Which biaxial strain in the (001) plane gives Cu2SiS3 (Cmc2_1) a mean nearest-neighbour distance of 2.1697 Å, within 0.0010 Å? Calculations with PBE0-1/3, carried out in the unnamed code, settle this. The accessible settings are limited to -3, -2, -1 and 0 %.

The initial run is made at -2 % and gives 2.1556 Å. Because stretching a crystal usually moves its atoms apart, the search can respond to a value that is too low in a definite way. It continues with -1 %. That run gives 2.1628 Å. A straight line through the last two runs reaches the target at about 0.0 %. The nearest available setting is 0 %, which gives 2.1697 Å. The target of 2.1697 Å is thus met within the tolerance. The search ends after three runs.

Table 1 gathers the runs described in this section. Each row corresponds to one run, in the order performed.

| strain (%) | mean nearest-neighbour distance (Å) |
|---|---|
| -2 | 2.1556 |
| -1 | 2.1628 |
| 0 | 2.1697 |